Strain along [100] under uniaxial stress and the density of Fe3Ni4Pt (Pmmm): locating a target value

Find the strain along [100] under uniaxial stress for which the density of Fe3Ni4Pt (Pmmm) equals 10.406 g/cm³, within 0.005 g/cm³. The calculations use PET-OMat-S and run in UPET 0.3.1. Only the following settings can be computed: -1, -0.5, 0, +0.5 and +1 %.

We start at -1 %. The result is 10.480 g/cm³.
The value so far is too high. We know that stretching a crystal usually lowers its density. So the next setting is 0 %, on the side this points to. It gives 10.429 g/cm³.
Fit a straight line to the last two points. The target falls at about +0.45 %. So the next run is at +0.5 %. It gives 10.407 g/cm³.
The result lies within the tolerance. We are done after three runs.

For reference, the runs are listed below in the order in which they were made.

```
strain (%)  density (g/cm³)
-1                   10.480
0                    10.429
0.5                  10.407
```